The biaxial strain in the (001) plane is varied until the density of Zr2Al3Ga3 (I-4m2) equals 6.00 g/cm³ to within 0.01 g/cm³. Each run is a calculation with PBEsol in VASP 6.6.1. Calculations are available only at the following settings: -1.6, -0.8, 0, +0.8 and +1.6 %.

At 0 %, the starting point, the calculation returns 5.85 g/cm³. With the value too low, the relation that stretching a crystal usually lowers its density determines the side on which to continue. The run at -1.6 % returns 6.00 g/cm³. This is sufficiently close to 6.00 g/cm³, and the search concludes at this point.